Screening crystals that contain gallium for a given band gap

Using r2SCAN in VASP, I calculate the band gap of one candidate at a time, looking among 14 crystals that contain gallium for a value of 1.658 eV within 0.070 eV. Below, I list the known mean atomic mass of every candidate.

```
candidate,structure,mean atomic mass (u)
GaAgTe2,R-3m,108.2
GaAuS2,I-42d,82.7
Al2GaP2N,Imm2,33.3
Al2GaInSbAsP2,Cm,62.1
Al5Ga3Sb4As4,Pm,70.7
ZnGaIn3CdO8,R3m,51.4
Zn6Al3GaO12,Cm,33.4
CsGa7,R-3m,77.6
AlGa2As3,Cm,65.2
Ga2In2As3P,Pmm2,78.1
Ga2In3Sb3As2,R3m,99.9
AlGa8Ni6,R-3,62.5
GaInBiAs,P-4m2,117.1
AlGa3In2N6,P31m,45.8
```

For crystals that contain gallium, earlier results show mean atomic mass and band gap mostly moving in opposite directions: a higher mean atomic mass usually means a smaller band gap. I pick candidates accordingly.

My first run is for Ga2In3Sb3As2. The band gap is 0.000 eV. Since the value falls short, I move to a lower mean atomic mass and choose AlGa3In2N6 (45.8 u). The result is 1.672 eV. The result is close enough to 1.658 eV. I take this crystal as the answer.